**Which of the crystals with the rock-salt structure that contain carbon has the wanted volume per atom**

You want to know which of 12 crystals with the rock-salt structure that contain carbon comes to a volume per atom of 8.30 Å³, give or take 0.20 Å³. I work through them one at a time with r2SCAN in VASP 6.6.1. The table below lists the mean atomic mass of each candidate, which is already known.

```
candidate  mean atomic mass (u)
MoC                        54.0
VC                         31.5
InC                        63.4
NbC                        52.5
SnC                        65.4
HfC                        95.3
GeC                        42.3
TaC                        96.5
TiC                        29.9
SiC                        20.0
ZrC                        51.6
WC                         97.9
```

Earlier results for crystals with the rock-salt structure that contain carbon show that those with a higher mean atomic mass mostly have a larger volume per atom, and I use that to guide the choice.

1. NbC goes first, at 11.45 Å³.
2. Since the result lies above the target, I pick SiC, whose mean atomic mass is lower at 20.0 u. It gives 8.18 Å³.

This lies within the tolerance, so the search ends with this crystal after two runs.